# Matching a target effective hole mass within single layers

Which of 9 single layers reaches an effective hole mass of 1.9 mₑ? A deviation of up to 0.1 mₑ is accepted. The candidates are calculated one after the other, using PBE in Quantum ESPRESSO 7.5.

Input data: the minimum direct gap of each candidate, from earlier calculations.

| candidate | minimum direct gap (eV) |
|---|---|
| Ga2NCl | 2.2 |
| GaN | 2.5 |
| Bi2TeSeS | 1.2 |
| In2NCl | 0.9 |
| SrGeO2 | 2.5 |
| SiPS3 | 1.7 |
| GePbO2 | 2.9 |
| PtO2 | 2.1 |
| Al2NCl | 2.6 |

Earlier results for single layers show a trend. Those with a larger minimum direct gap mostly have a larger effective hole mass. This guides the choice of candidates.

Run 1: SrGeO2. Result: 1.7 mₑ.

Since the value is too low, Al2NCl follows. Its minimum direct gap of 2.6 eV is larger. The calculation gives 1.2 mₑ.

With Al2NCl, the value moved the wrong way. So the minimum direct gap alone does not decide the outcome. Since the value is too low, GePbO2 follows. Its minimum direct gap of 2.9 eV is larger. The calculation gives 1.9 mₑ.

Its value meets the target of 1.9 mₑ within the tolerance. The search stops with this crystal.